The strain along [001] under uniaxial stress at which K3W4O12 (Im-3m) attains a prescribed density

The question is at which strain along [001] under uniaxial stress the density of K3W4O12 (Im-3m) reaches 7.311 g/cm³, within 0.010 g/cm³. It is answered by calculations with PBEsol in the unnamed code. At settings other than -2, -1, 0, +1 and +2 %, no runs could be done.

The calculation at +2 % serves as a starting point and gives 7.281 g/cm³.

The current result is too low, and stretching a crystal usually lowers its density. This fixes the side on which the next setting is chosen. At +1 % the calculation gives 7.335 g/cm³.

The target of 7.311 g/cm³ falls between the results for +1 % and +2 %, two adjacent settings, and outside the tolerance of both. The result for +1 %, 7.335 g/cm³, is the closer. Connecting the two results by a straight line gives about +1.4 % as the point where the target is reached.